A search among crystals of space group Cm for a given minimum direct gap

Calculations with r2SCAN in VASP, one candidate at a time, are to find which of 14 crystals of space group Cm has a minimum direct gap of 1.366 eV within 0.200 eV.

The table below lists the formation energy of every candidate, taken from earlier calculations.

```
candidate     formation energy (eV/atom)
ZrHfSi2O8                          -3.28
Al4In2Sb3As3                       -0.37
La2SiGeO7                          -3.14
MgHg7O8                            -0.58
GaIn4As5                           -0.40
AlIn4SbAs4                         -0.39
MgZnCd2Te4                         -0.67
MgZnCd2S4                          -1.04
CdSnO3                             -1.54
Al2In4Sb3As3                       -0.30
ZnCdHgSe3                          -0.60
ScB3N4                             -1.09
Mg2ZnCdSeS3                        -1.22
Au2HgSnSe3S                        -0.17
```

The choice is guided by earlier results for crystals of space group Cm, in which the minimum direct gap is mostly smaller where the formation energy is higher.

For ZnCdHgSe3, the first candidate, the minimum direct gap comes out as 0.556 eV.

The result is too low, which points to a lower formation energy. The next candidate is therefore ScB3N4, with a formation energy of -1.09 eV/atom, and it gives 1.248 eV.

This crystal is therefore the one sought, found after two runs.